## Search over biaxial strain in the (001) plane for a target in-plane stress in In5As4P (I-4)

Goal: find the biaxial strain in the (001) plane at which In5As4P (I-4) has an in-plane stress of 0.656 GPa within 0.200 GPa, using PBEsol calculations in the unnamed code. Runs are possible only at -2, -1, +1 and +2 %.

A first calculation at -1 % returns -0.779 GPa. So far the result is too low. Because more stretching needs more tensile stress, the search turns to +2 %. The run there gives 1.402 GPa. Drawing a straight line through the last two points puts the target near +1.0 %, so +1 % comes next and gives 0.706 GPa. The target of 0.656 GPa is met within the tolerance, and the search is complete after three runs.